Which of 11 crystals of two elements has a minimum direct gap of 5.4 eV, within 0.4 eV? The minimum direct gap is calculated with evGW@r2SCAN in VASP, one candidate at a time. Before these calculations, all structures had been relaxed with HSE06+D3.

Candidates listed with their known mean atomic mass:

| candidate | structure | mean atomic mass (u) |
|---|---|---|
| CS2 | Pbcn | 25 |
| HfSe2 | CdI2 type | 112 |
| HgI | I4/mmm | 164 |
| Se2C | Pbcn | 57 |
| InSe | R3m | 97 |
| InSe | P6_3/mmc | 97 |
| Te2C | Pbcn | 89 |
| CO2 | Pbcn | 15 |
| CO2 | Pnma | 15 |
| HgBr | I4/mmm | 140 |
| HgF | I4/mmm | 110 |

Within crystals of two elements, earlier data link a higher mean atomic mass with a smaller minimum direct gap in most cases. This guides the choice, and the rule is not applied beyond crystals of two elements. HgBr comes first and gives 4.6 eV. Below target, so a lower mean atomic mass is needed. HgF, at 110 u, gives 4.8 eV. This is too low, so a crystal with a lower mean atomic mass is next: InSe (R3m), with 97 u. It gives 1.6 eV. InSe (R3m) does not follow the rule of thumb, and the mean atomic mass evidently is not all that matters. The search goes on. The next candidate, Se2C, has a lower mean atomic mass of 57 u and gives 5.3 eV. This crystal is the one sought, and the search ends after four runs.